At which biaxial strain in the (001) plane does the density of Ga2O3 (C2/m) come to 5.75 g/cm³, within 0.02 g/cm³? We answer this with PET-OMat-S calculations in UPET. We can run the calculation at -2.4, -1.2, 0, +1.2 and +2.4 %, and at no other setting.

A run at 0 % comes first. It returns 5.66 g/cm³. The value so far is too low. We know that stretching a crystal usually lowers its density. The next setting is therefore -1.2 %. It gives 5.76 g/cm³. This matches the target of 5.75 g/cm³ within the tolerance. The search ends after two runs. Interpolated between runs, the exact target of 5.75 g/cm³ lies near -1.08 %.